Target: a mean nearest-neighbour distance of 2.343 Å for AlP (zinc blende), within 0.002 Å. The setting varied is biaxial strain in the (111) plane, and each run is carried out with LDA in GPAW 26.7.0. The workflow supports runs at the following settings only: -2.4, -1.6, -0.8 and 0 %.

A first calculation at -1.6 % returns 2.332 Å. At this point the result is too low. It is known that stretching a crystal usually moves its atoms apart, so the search moves to -0.8 %, obtaining 2.343 Å. As this falls within the tolerance, the search is complete after two runs.